Candidate by candidate, PBEsol calculations in the unnamed plane-wave code test 10 crystals of space group P3m1 for a Fermi velocity within 0.2 ×10⁵ m/s of 8.5 ×10⁵ m/s. Each candidate's mean nearest-neighbour distance comes from earlier calculations and appears in the table below.

```
candidate  mean nearest-neighbour distance (Å)
HfWSi                                   2.5466
InAgAuSb                                2.7928
CuPd2Sb                                 2.6160
VMoC                                    2.0378
InAuPd2                                 2.7443
Co2CuW                                  2.4824
GePbCO                                  2.1250
SrGeCO                                  2.0922
Ti2AlCu                                 2.6544
NbWMo                                   2.7446
```

Earlier results for crystals of space group P3m1 show that those with a larger mean nearest-neighbour distance mostly have a higher Fermi velocity as well. This trend guides the choice of candidates. Ti2AlCu goes first, with a Fermi velocity of 2.7 ×10⁵ m/s. The result falls short. The next candidate, InAgAuSb, has a larger mean nearest-neighbour distance of 2.7928 Å and yields 9.7 ×10⁵ m/s. A linear estimate from the last two results points to a mean nearest-neighbour distance near 2.7691 Å. The closest candidate left is NbWMo, at 2.7446 Å, which yields 8.1 ×10⁵ m/s. The search rule and the data collected over three runs agree on where to look: a mean nearest-neighbour distance between 2.7446 Å and 2.7928 Å. The list of untried candidates, however, holds nothing in that interval, and the search ends there. Of all the crystals tested, NbWMo comes closest, with 8.1 ×10⁵ m/s.